Screening crystals with the Heusler structure for a target minimum optical phonon frequency

Using PBEsol in VASP, candidates from 16 crystals with the Heusler structure are calculated one after another to find a minimum optical phonon frequency of 80.20 cm⁻¹, within 4.00 cm⁻¹. Each candidate's volume per atom, known from earlier calculations, appears in the following table.

| candidate | volume per atom (Å³) |
|---|---|
| MnPd2Sb | 16.13 |
| LiMg2Pt | 16.12 |
| TiGaNi2 | 12.25 |
| LiZn2Ir | 13.23 |
| YPd2Pb | 19.50 |
| LaZnHg2 | 23.16 |
| AgAuPd2 | 15.69 |
| LiCu2Si | 11.50 |
| Fe2CoRh | 12.07 |
| TaV2W | 14.72 |
| MnAu2Sn | 17.93 |
| TiAlAu2 | 16.19 |
| AgRu2W | 14.66 |
| TiInRh2 | 15.28 |
| TiInCu2 | 14.65 |
| Ni2SiGe | 11.81 |

For crystals with the Heusler structure, earlier results point to a link: a larger volume per atom usually comes with a lower minimum optical phonon frequency. The search uses this as a guide.

The first candidate is Ni2SiGe, with a minimum optical phonon frequency of 125.53 cm⁻¹.

The value lies above the target, so the search turns to a larger volume per atom and takes AgAuPd2, at 15.69 Å³. This gives 125.21 cm⁻¹.

This is too high, so a crystal with a larger volume per atom is next: YPd2Pb, with 19.50 Å³. It gives 65.63 cm⁻¹.

The last two results, joined by a straight line, point to a volume per atom near 18.57 Å³. Next is MnAu2Sn, whose volume per atom of 17.93 Å³ is closest, and it gives 79.87 cm⁻¹.

With this result, the crystal sought has been found.